## Finding the share of P replaced by Sb that gives GaP (wurtzite) the wanted lattice parameter a

The aim is to locate the share of P replaced by Sb for which GaP (wurtzite) has a lattice parameter a of 4.4026 Å, accurate to 0.0300 Å, and VASP calculations at the BEEF-vdW level serve this purpose. Because runs can be performed only at 0, 25, 50, 87.5 and 100 %, the discussion that follows is confined to these settings.

The opening run is made at 25 % and returns 4.0158 Å. The result falls short of the target, but one run alone does not reveal which way to move, so a further calculation at 0 % follows and gives 3.8885 Å. Reversing direction after a step the wrong way, the search continues at 50 % and obtains 4.1427 Å. Moving in the right direction without yet reaching the target, the search proceeds to 87.5 %, where the result is 4.3440 Å. Drawing a straight line through the last two points suggests roughly 98 %, so the run is made at the nearest setting, 100 %, which yields 4.4089 Å. The result is therefore close enough to the target, and the search concluded after five runs.

The following table gathers all of the runs just described, kept in their original sequence.

| share replaced (%) | a (Å) |
|---|---|
| 25 | 4.0158 |
| 0 | 3.8885 |
| 50 | 4.1427 |
| 87.5 | 4.3440 |
| 100 | 4.4089 |